Locating a crystal with a given ionisation energy among films with (100) faces

We have 11 films with (100) faces and want one with an ionisation energy of 5.18 eV, give or take 0.10 eV. The ionisation energy is obtained from r2SCAN calculations in VASP, for one candidate after another. Note for reference: the atomic positions and cells were relaxed with PBEsol before these calculations were run.

The following table collects the band gap of the candidates, as found in earlier calculations.

```
candidate         crystal structure    film  band gap (eV)
GaInTe5(100)                    I-4  11.9 Å          1.200
Ag2GeS3(100)                 Cmc2_1  17.5 Å          1.254
ZrTiO4(100)                  Pmn2_1   7.8 Å          4.333
ZrSiO4(100)                   I-4m2   9.3 Å          3.254
RbAuS(100)                     Cmcm  16.5 Å          2.268
AlGa4P5(100)                  I-4m2   3.9 Å          2.197
HfSiO4(100)                  P4/nbm   7.5 Å          4.535
MgCd4Te3Se2(100)              I-4m2   9.0 Å          1.871
GeO2(100)                  P4_32_12  10.0 Å          3.740
Al4GaAs5(100)                   I-4  18.0 Å          0.840
Ga2BSb2As(100)                 Imm2   7.9 Å          0.238
```

Among films with (100) faces, a larger band gap has mostly gone together with a higher ionisation energy in earlier results, and we use this to choose.

We start with Ag2GeS3(100), whose ionisation energy comes out as 5.76 eV.

To bring the value down, we pick Al4GaAs5(100), whose band gap of 0.840 eV is smaller. This yields 5.17 eV.

This result is within the tolerance of the target value, so the search stops, having needed two runs.